Finding the biaxial strain in the (111) plane at which CuI (zinc blende) reaches a chosen volume per atom

For CuI (zinc blende), we look for the biaxial strain in the (111) plane at which the volume per atom comes to 27.096 Å³, allowing a deviation of 0.050 Å³. Each run uses r2SCAN in GPAW. Calculations are available only at the following settings: -2.25, -1.5, -0.75 and 0 %.

We begin at 0 % and obtain 27.732 Å³. So far the result is too high. We know that stretching a crystal usually gives it more volume. Following that, the next run uses −1.5 % and yields 27.243 Å³. A straight line through the last two runs reaches the target at about −1.95 %. The nearest available setting is −2.25 %, which gives 27.000 Å³. Since −2.25 % and −1.5 % are neighbours and their results straddle 27.096 Å³ without either falling within the tolerance, no available setting fits. The best we can do is −2.25 %, at 27.000 Å³. Drawing a straight line between the two results, the target is reached at about −1.95 %.